## Looking among films with (100) faces for one with a given electron affinity

Among 12 films with (100) faces, which one reaches an electron affinity of 4.439 eV, within 0.100 eV? Candidates are calculated one by one with PBEsol in VASP. From earlier calculations, the band gap of each candidate is already known:

\begin{tabular}{lrrr}
\hline
candidate & crystal structure & film & band gap (eV) \\
\hline
CsScF4(100) & I-4m2 & 12.2 Å & 5.47 \\
SrZnAsF(100) & – & 8 Å, As at the surface & 1.07 \\
BiVO4(100) & I4\_1/amd & 7.3 Å & 3.03 \\
Zr2SeO3(100) & – & 10 Å, Se at the surface & 0.62 \\
K2MgCl4(100) & I4/mmm & 9.8 Å & 4.53 \\
Mg3H2Br2Cl2(100) & – & 7 Å, Br at the surface & 4.17 \\
Hg5Te4S(100) & Imm2 & 9.1 Å & 0.67 \\
ScBSe3(100) & I-4m2 & 3.6 Å & 0.44 \\
MgHg4Te5(100) & I-4m2 & 4.6 Å & 1.34 \\
Li2CN2(100) & I4/mmm & 5.5 Å & 3.43 \\
Ag3AsS4(100) & Pmn2\_1 & 3.9 Å & 1.42 \\
Al2BAsP2(100) & Imm2 & 5.5 Å & 0.18 \\
\hline
\end{tabular}

For films with (100) faces, earlier results suggest that a larger band gap usually comes with a smaller electron affinity, so the choice follows that trend.

A first run on Ag3AsS4(100) yields 4.091 eV.

Too low. Moving to a smaller band gap, the next candidate is SrZnAsF(100) at 1.07 eV, giving 2.582 eV.

Here SrZnAsF(100) breaks the rule of thumb, moving away from the target, so more than band gap matters. To bring the value up, Al2BAsP2(100) is next, as its band gap is smaller (0.18 eV). The result is 5.228 eV.

The last two results, joined by a straight line, reach the target at a band gap of about 0.45 eV. So next is ScBSe3(100), with 0.44 eV, giving 4.685 eV.

Since the result is above the target, I picked Hg5Te4S(100), with a larger band gap of 0.67 eV, and got 4.345 eV.

This crystal matches 4.439 eV within tolerance, which ends the search.